## Crystals that contain platinum screened for a wanted maximum zone-centre phonon frequency without LO shift

Which of 11 crystals that contain platinum has a maximum zone-centre phonon frequency without LO shift of 424.4 cm⁻¹, within 10.0 cm⁻¹? We calculated the maximum zone-centre phonon frequency without LO shift with PBEsol in VASP, one candidate at a time.

The mean atomic mass of each candidate is known and given in the table.

| candidate | structure | mean atomic mass (u) |
|---|---|---|
| PtRu | R-3m | 148.07 |
| CoPtSi4 | P4/mmm | 61.06 |
| NiPtSiGe | Pmm2 | 88.62 |
| PdPtSi | half-Heusler | 109.86 |
| PtRe | Pmma | 190.65 |
| Al3CuPtRh | P4mm | 73.75 |
| TaGaPt2 | Heusler | 160.21 |
| Al2CuPt | P3m1 | 78.15 |
| NaPt2S3 | R-3m | 84.89 |
| Au8Pt | I4/mmm | 196.76 |
| Ti2Pt2SiGe | P-4m2 | 97.77 |

Earlier results for crystals that contain platinum show that those with a higher mean atomic mass mostly have a lower maximum zone-centre phonon frequency without LO shift. We used this to guide the choice.

The first calculation, for Al2CuPt, gives 365.0 cm⁻¹. To raise the result, we chose CoPtSi4, whose mean atomic mass is lower (61.06 u). This gives 418.6 cm⁻¹. The result is within the tolerance, so the search ends with this crystal after two runs.